**Finding a suitable formation energy among crystals that contain vanadium**

The aim is to find, among 9 crystals that contain vanadium, a crystal with a formation energy of −0.41 eV/atom, allowing 0.10 eV/atom. Calculations with LDA in SIESTA 5.4.2 are done for one candidate after another. Each candidate's mean nearest-neighbour distance is known from earlier calculations. These values are shown below.

| candidate | mean nearest-neighbour distance (Å) |
|---|---|
| VO2 (C2/m) | 1.7980 |
| VRu (CsCl type) | 2.5606 |
| V4CN3 (Cmmm) | 2.0124 |
| Li3VO4 (Pnma) | 1.7834 |
| VSiO4 (I4_1md) | 1.7730 |
| V3Mo (P4/mmm) | 2.5814 |
| V13Ni3 (P4/mmm) | 2.5036 |
| VGaGe2 (R3m) | 2.6749 |
| TaVSiC (R3m) | 2.1952 |

The choice of candidates is guided by earlier results for crystals that contain vanadium, in which a larger mean nearest-neighbour distance usually came with a higher formation energy. A first calculation on V3Mo yields −0.07 eV/atom. This is too high, so a crystal with a smaller mean nearest-neighbour distance is chosen next: V13Ni3, with a mean nearest-neighbour distance of 2.5036 Å. It gives −0.08 eV/atom. As the value is too high, the next candidate should have a smaller mean nearest-neighbour distance. For TaVSiC, with 2.1952 Å, the calculation gives −0.47 eV/atom. This crystal is therefore the one being looked for, and the search stops.